At which volume per atom does the pressure of In (diamond) come to 0.1 GPa, within 0.2 GPa? I answered this with RPBE calculations in VASP. The available settings are 35.67, 37.293, 38.913, 40.535, 42.156, 43.777 and 45.399 Å³. No runs are possible between or beyond these values.

I started at 35.67 Å³, which gave 3.1 GPa. The current value is too high. A smaller volume means a higher pressure, so I chose 38.913 Å³ as the next setting. It gave 0.7 GPa. The last step went the right way but not far enough, so I went on to 40.535 Å³. It gave 0.0 GPa. Since this lies within the tolerance, no further runs were needed. The search took three runs in total. By interpolating between the runs, I place the exact target of 0.1 GPa at about 40.30 Å³.

Here is the complete list of runs, in the sequence in which I made them:

```
volume per atom (Å³),pressure (GPa)
35.67,3.1
38.913,0.7
40.535,0.0
```